## Identification of a crystal with a prescribed longitudinal speed of sound among crystals of space group Amm2 that contain silicon

Which of 10 crystals of space group Amm2 that contain silicon has a longitudinal speed of sound of 4.04 km/s, within 0.20 km/s, is examined here with PBEsol in VASP, the longitudinal speed of sound being calculated for one candidate at a time. Values of the mean nearest-neighbour distance are available from earlier calculations for all candidates and are collected in the table below.

<table>
<tr><th>candidate</th><th>mean nearest-neighbour distance (Å)</th></tr>
<tr><td>HfSi3C4</td><td>1.92</td></tr>
<tr><td>ZnSiO3</td><td>1.71</td></tr>
<tr><td>Si7Sn</td><td>2.38</td></tr>
<tr><td>TiSi3C4</td><td>1.90</td></tr>
<tr><td>La2AlSi</td><td>2.86</td></tr>
<tr><td>La2ZnSi</td><td>2.82</td></tr>
<tr><td>Si5GeSn2</td><td>2.42</td></tr>
<tr><td>Ni2Pd3PtSi3</td><td>2.36</td></tr>
<tr><td>ZrSi3C4</td><td>1.92</td></tr>
<tr><td>La2SiGe</td><td>2.84</td></tr>
</table>

Earlier results for crystals of space group Amm2 that contain silicon show that those with a larger mean nearest-neighbour distance mostly have a lower longitudinal speed of sound. This trend was used to guide the choice of candidates.

The search is begun with ZrSi3C4, giving 8.69 km/s. To lower the result, a crystal with a larger mean nearest-neighbour distance is selected: La2SiGe (2.84 Å). Its calculation yields 4.47 km/s. The value is too high, and La2AlSi, having a larger mean nearest-neighbour distance of 2.86 Å, is therefore examined. It gives 4.11 km/s. This crystal is therefore the one that was sought, and the search was concluded after three runs.